# Finding the biaxial strain in the (001) plane that gives TiAg (P4/nmm) a target density

The study seeks the biaxial strain in the (001) plane at which TiAg (P4/nmm) has a density of 7.778 g/cm³, within 0.007 g/cm³. We run PET-OMAD-S in UPET to find it. Runs are available at -0.75, 0, +0.75 and +1.5 % and at no other setting.

We start at 0 % and obtain 7.831 g/cm³.

With the value too high, the study turns to the side that the physics favours, because stretching a crystal usually lowers its density. It runs +0.75 % and obtains 7.779 g/cm³. This is within the tolerance, so the search ends.